Target: a density of states near the Fermi level of 0.27 states/eV per atom, within 0.02 states/eV per atom. The candidates are 8 crystals of space group P-6m2. We run PW91 calculations in VASP, one crystal after another.

The mean nearest-neighbour distance of every candidate is already known from earlier calculations. Here they are.

\begin{tabular}{lr}
\hline
candidate & mean nearest-neighbour distance (Å) \\
\hline
Na2VZnO4 & 1.96 \\
Na2TaZnO4 & 2.04 \\
Mn6PtIr & 2.43 \\
Zr2HfTaN4 & 2.25 \\
HfRuN2 & 2.23 \\
ZrHfN2 & 2.28 \\
HfTiN2 & 2.19 \\
Na2NbZnO4 & 2.05 \\
\hline
\end{tabular}

The choice is guided by earlier results for crystals of space group P-6m2. They show that a larger mean nearest-neighbour distance mostly comes with a higher density of states near the Fermi level. Candidate 1 is Zr2HfTaN4. It gives 0.37 states/eV per atom. Above target. The next choice is HfTiN2, with a smaller mean nearest-neighbour distance of 2.19 Å. Its result is 0.28 states/eV per atom. The result is close enough to the target. So this crystal is the one we wanted.